The task: among 14 crystals of space group R3m that contain antimony, find one whose mean nearest-neighbour distance is 2.704 Å, within 0.020 Å. We run PET-OMat-S+D3(BJ) in UPET for one crystal at a time. We do not need to calculate the mean atomic mass. It is known for all candidates:

```json
[
  {"candidate": "Al2Ga2InSb5", "mean atomic mass (u)": 92},
  {"candidate": "B2SbAs", "mean atomic mass (u)": 55},
  {"candidate": "AlIn3Sb3P", "mean atomic mass (u)": 96},
  {"candidate": "In5BiSb4", "mean atomic mass (u)": 127},
  {"candidate": "BiSbTe2S", "mean atomic mass (u)": 124},
  {"candidate": "ZnAlSbTe", "mean atomic mass (u)": 85},
  {"candidate": "Bi7SbTe12", "mean atomic mass (u)": 156},
  {"candidate": "MnBiSbTe4", "mean atomic mass (u)": 128},
  {"candidate": "Al6GaSbAs6", "mean atomic mass (u)": 57},
  {"candidate": "Al2Ga3Sb5", "mean atomic mass (u)": 87},
  {"candidate": "Bi3SbTe6", "mean atomic mass (u)": 151},
  {"candidate": "BiSb3S6", "mean atomic mass (u)": 77},
  {"candidate": "SbAsTeSe2", "mean atomic mass (u)": 96},
  {"candidate": "GaInSb2", "mean atomic mass (u)": 107}
]
```

We can lean on earlier results for crystals of space group R3m that contain antimony. In those, crystals with a higher mean atomic mass mostly had a larger mean nearest-neighbour distance. The choice follows this trend.

Our first calculation is for Al2Ga2InSb5. It gives 2.675 Å. That is too low. So next we pick a crystal with a higher mean atomic mass: AlIn3Sb3P, at 96 u. It gives 2.589 Å. The result for AlIn3Sb3P moved away from the target. That goes against the rule of thumb. So the mean atomic mass is not all that counts. The search goes on. We are below the target. So we look for a higher mean atomic mass. GaInSb2, at 107 u, gives 2.703 Å. The search is over after three runs: this crystal is the one we were looking for.